For BN (R3m), the number of layers is sought that gives a band gap of 4.56 eV, with a tolerance of 0.04 eV. All runs use LDA (VWN) in FLEUR. The structures used here come from an earlier relaxation carried out with rev-vdW-DF2. No setting other than 1, 2, 3 and 5 layers can be used in the runs.

At 5 layers the first result is 3.72 eV. Since the result at the extreme setting was already too low, the search continues on the one remaining side with 3 layers, which gives 4.06 eV. Not far enough yet. The next setting, 1 layer, lies further in the same direction and returns 4.55 eV. The result agrees with the target of 4.56 eV to within the tolerance, so the search is complete after three runs.

The following table lists the runs in full, in the order in which they were done.

| layers | band gap (eV) |
|---|---|
| 5 | 3.72 |
| 3 | 4.06 |
| 1 | 4.55 |